# Finding the biaxial strain in the (11-20) plane that gives ZnO (wurtzite) a target minimum direct gap

Goal: a minimum direct gap of 0.546 eV for ZnO (wurtzite), within 0.009 eV, by varying the biaxial strain in the (11-20) plane. All runs use PBE in VASP. Runs are possible only at -3, -1.5, 0, +1.5 and +3 %.

The first run, at +1.5 %, gives 0.635 eV. To find the direction from a result that is too high, a second run is made at -1.5 %, giving 0.719 eV.

From a straight line through the last two results, the target lies near +4.7 %. At +3 %, the closest available setting, the result is 0.544 eV. The result lies within the tolerance of the target, and the search stops after three runs.